The aim is to find the biaxial strain in its plane at which the mean nearest-neighbour distance of BiSbTe3 (single layer) reaches 3.048 Å, within 0.001 Å. Calculations with PBEsol in VASP are used to answer this. At settings other than 0, +0.5, +1 and +2 %, no runs could be done.

The search begins at 0 %, and the result there is 3.039 Å. Up to this point the value was too low. It is known that stretching a crystal usually moves its atoms apart, so the search moved to +1 % and obtained 3.048 Å. This is within the tolerance, so the search ended after two runs.